Identification of a crystal with a specified Debye temperature among crystals that contain antimony

Calculations with PBE in the unnamed plane-wave code were run one candidate at a time to find which of 14 crystals that contain antimony gives a Debye temperature of 238.83 K within 10.00 K. The table below gives the known mean atomic mass for every candidate.

```
candidate       structure  mean atomic mass (u)
GaIn4Sb5            I-4m2                 113.8
In3Sb2As            I-4m2                 110.5
In2SbP              P-4m2                  95.6
Ga4SbAsP2            Amm2                  67.2
In6SbAs3P2             Cm                  91.4
Li2NbSbO6             R-3                  32.5
Ti4Co4SbAs3         P-43m                  64.5
Ga2SbP             Pmc2_1                  73.0
AlGa2SbAs2             Pm                  73.0
Cd2Sb2O7             C2/m                  52.8
RuSb2                Pnnm                 114.9
VRuSb        half-Heusler                  91.3
InAlSb2               R3m                  96.3
Y2BiSb             P4/mmm                 127.1
```

Earlier results for crystals that contain antimony showed that those with a higher mean atomic mass mostly had a lower Debye temperature. This trend was used to choose the next candidate.

Run one was done for InAlSb2 and gave 227.87 K. Too low. The next candidate, In2SbP, had a lower mean atomic mass (95.6 u) and gave 227.03 K. With In2SbP, the value moved away from the target even though the mean atomic mass suggested otherwise. The search continued with this in mind. With the result too low, the search moved to a lower mean atomic mass: In6SbAs3P2 (91.4 u), which gave 235.96 K. This crystal fulfilled the target, 238.83 K, and the search ended after three runs.